### The minimum direct gap of crystals that contain barium and the search for a target value

Which of 9 crystals that contain barium has a minimum direct gap of 1.71 eV, within 0.20 eV? To answer this, the minimum direct gap was calculated one candidate at a time using PBE+D3(BJ) in CP2K 2026.2. For the structures, I used geometries that had been relaxed earlier with PBE. For each candidate, the mean atomic mass is already known, as shown in the table below.

| candidate | mean atomic mass (u) |
|---|---|
| BaSr2MgGe2O8 (P-3m1) | 43.58 |
| BaMgC2O6 (R-3m) | 28.17 |
| Ba2MgB6O12 (R-3) | 26.47 |
| BaCdSbF (P4/nmm) | 97.62 |
| Ba3AlAs3 (Cmce) | 94.82 |
| Ba4Zn2Bi2AsP (Cm) | 120.39 |
| Ba2S3 (I4_1md) | 74.17 |
| BaSi2 (Pnma) | 64.50 |
| Ba3BiN (P6_3/mmc) | 127.00 |

For crystals that contain barium, earlier results indicate that a higher mean atomic mass usually goes together with a smaller minimum direct gap. This helped in deciding which candidate to try.

Starting with Ba3BiN, the minimum direct gap comes out as 0.74 eV. The value is below the target, so the search moves to a candidate with a lower mean atomic mass. This is BaCdSbF, whose mean atomic mass is 97.62 u, and it gives 0.32 eV. The value for BaCdSbF moved away from the target instead of toward it, so the mean atomic mass is not the whole story, and further candidates were tried. Since the result is too low, I chose a crystal with a lower mean atomic mass next, namely Ba2S3 (74.17 u), and it gives 1.58 eV. This is close enough to the target of 1.71 eV, so this crystal is the one that was sought, found after three runs.